This page records a search among 9 crystals of two elements for a maximum atomic spin moment of 1.66 μB, with a tolerance of 0.08 μB. Each candidate is calculated in turn with PBE in SIESTA 5.4.2. Before these calculations, all structures had been relaxed using PBEsol. Earlier calculations provide the density of states near the Fermi level for every candidate, shown here.

```
candidate	structure	DOS within 0.2 eV of the Fermi level (states/eV per atom)
Co5Ru	Amm2	1.12
CrPb2	P6_222	0.58
Ni2Pd	Immm	1.59
Co2Cu	P2/m	1.08
MnAs	Pnma	0.55
FeCo	P2/c	0.90
Ni2Pt	Immm	1.46
CoRu3	Imm2	1.04
Ni3Pd	Fm-3m	1.62
```

Earlier results for crystals of two elements show that those with a higher density of states near the Fermi level mostly have a smaller maximum atomic spin moment, which guides the choice.

Starting with CrPb2, the result is 4.01 μB.

Too high, then, so we look for a higher density of states near the Fermi level and pick Ni2Pt (1.46 states/eV per atom). The result is 0.71 μB.

The linear estimate from the last two results is a density of states near the Fermi level of about 1.21 states/eV per atom. The closest remaining candidate is Co5Ru, at 1.12 states/eV per atom, which gives 1.67 μB.

The calculation for Co5Ru gives 1.67 μB, which meets the target, so the search ends here after three runs.